### Finding the biaxial strain in the (001) plane at which Fe3Co4Ni5 (Pmm2) reached the density we wanted

The question was at which biaxial strain in the (001) plane the density of Fe3Co4Ni5 (Pmm2) would reach 9.071 g/cm³, within 0.007 g/cm³, and we answered it with PBEsol calculations in VASP 6.6.1. Only the settings 0, +0.5, +1 and +1.5 % are admissible for the calculations.

The first run, at +1 %, gave 9.058 g/cm³. Since stretching a crystal usually lowers its density, and our value was too low, we went to +0.5 % next. It came out at 9.093 g/cm³. We had bracketed 9.071 g/cm³ between the neighbouring settings +0.5 % and +1 %, but both results missed it by more than the tolerance. +1 % was the closer, with 9.058 g/cm³. If we drew a straight line between the two, it met the target at around +0.81 %.